# Choice of a crystal with a prescribed density from crystals of space group P-43m

Among 11 crystals of space group P-43m, one with a density of 5.09 g/cm³, within 0.10 g/cm³, was sought by calculating candidates in sequence with MACE and MACE-MPA-0.

For all candidates the mean atomic mass is known beforehand, as shown here.

| candidate | mean atomic mass (u) |
|---|---|
| Hg3Sb2P4 | 107.7 |
| AlIn3As4 | 83.9 |
| AlIn3P4 | 61.9 |
| TaNbTl6Se8 | 133.2 |
| Ge3P4 | 48.8 |
| AlB3Sb4 | 68.3 |
| Al4PN3 | 22.6 |
| AlIn3Sb4 | 107.3 |
| Ga4Sb3P | 84.4 |
| TaCu3Se4 | 85.9 |
| Ga3In5Ir4 | 129.3 |

Earlier results for crystals of space group P-43m show that those with a higher mean atomic mass mostly have a higher density, and I used this to guide the choice. A first calculation for Al4PN3 gave 2.98 g/cm³. To bring the value up, I chose Ge3P4, whose mean atomic mass is higher at 48.8 u. Its result was 3.89 g/cm³. A straight line through the last two results put the target at a mean atomic mass of about 83.3 u. Of the remaining candidates, AlIn3As4 came nearest (83.9 u) and gave 4.98 g/cm³. I estimated the required mean atomic mass at about 87.4 u with a straight line through the last two points. TaCu3Se4, at 85.9 u, was the closest match left and gave 6.02 g/cm³. To bring the value down, I chose Ga4Sb3P, whose mean atomic mass is lower at 84.4 u. Its result was 5.14 g/cm³. This crystal is the one that was sought, and the search ended after five runs.